**Matching a required effective electron mass within a set of crystals that contain zinc**

Using LDA in VASP, the effective electron mass is calculated for one candidate after another, in order to find which of 14 crystals that contain zinc reaches 0.203 mₑ within 0.020 mₑ.

For each candidate, the band gap has already been calculated. The values are as follows.

| candidate | structure | band gap (eV) |
|---|---|---|
| Ta2Zn4O9 | P-3c1 | 2.896 |
| ZnAl2Se2S2 | Cmm2 | 2.031 |
| Zn4Si3GeAs8 | P-4 | 0.709 |
| RbZnCO3F | P-6m2 | 1.081 |
| Zn8Cd2Te5Se4S | Pm | 0.399 |
| MgZn4SeS4 | R3m | 1.633 |
| MgZnCdTe3 | Imm2 | 1.274 |
| Sc2ZnSiO6 | I4/m | 1.965 |
| Zn5CdTeSe3S2 | Cm | 0.626 |
| Mg2Zn3CdO6 | Cm | 0.999 |
| LiZnN | P-43m | 1.069 |
| Zn5Cd2HgS8 | Pm | 1.140 |
| ZnO | wurtzite | 0.787 |
| Zn3Te2Se | P3m1 | 0.557 |

Since earlier results for crystals that contain zinc show that a larger band gap mostly accompanies a larger effective electron mass, this relation serves as a guide in choosing among the candidates.

Starting with Zn3Te2Se, the calculated effective electron mass is 0.087 mₑ.

As the value falls short of the target, the next candidate should have a larger band gap. This is ZnO, at 0.787 eV, which gives 0.148 mₑ.

The last two results suggest, by a linear estimate, a band gap of about 0.994 eV. Mg2Zn3CdO6 is closest among those left, at 0.999 eV. It yields 0.206 mₑ.

This lies within the tolerance, and the crystal is accordingly the one sought.